Which of these 9 crystals of space group I-4 has a longitudinal speed of sound of 4.147 km/s, to within 0.100 km/s? We work through them one at a time with MACE-MPA-0 in MACE. The table below lists the volume per atom of each candidate, taken from earlier calculations.

| candidate | volume per atom (Å³) |
|---|---|
| AlPSe4 | 28.1 |
| BaSrHfTiO6 | 13.6 |
| BaLiAgGeSe4 | 26.8 |
| LiAgB2Se4 | 18.8 |
| SiGeS4 | 24.3 |
| La8SnPb5 | 34.4 |
| AlGaAg2S4 | 22.0 |
| ZrHfSiGeO8 | 10.4 |
| Cu4SiGeO8 | 12.0 |

Among crystals of space group I-4, a larger volume per atom mostly goes with a lower longitudinal speed of sound, according to earlier results. This tells us where to look first. We start with AlGaAg2S4, which gives 4.465 km/s. Too high. The next candidate is SiGeS4, with a larger volume per atom of 24.3 Å³, and it gives 4.093 km/s. That is close enough to 4.147 km/s, and this crystal is the one we were after.